Which biaxial strain in the (001) plane gives CdF2 (fluorite) a volume per atom of 13.356 Å³, within 0.020 Å³? This is determined with PBEsol in SIESTA. Runs are possible only at the following settings: 0, +0.8, +1.6 and +2.4 %.

At +2.4 % the result is 13.493 Å³. So far the result is too high, and because stretching a crystal usually gives it more volume, the search moves to +1.6 %: 13.348 Å³. This is within the tolerance. The search is complete after two runs.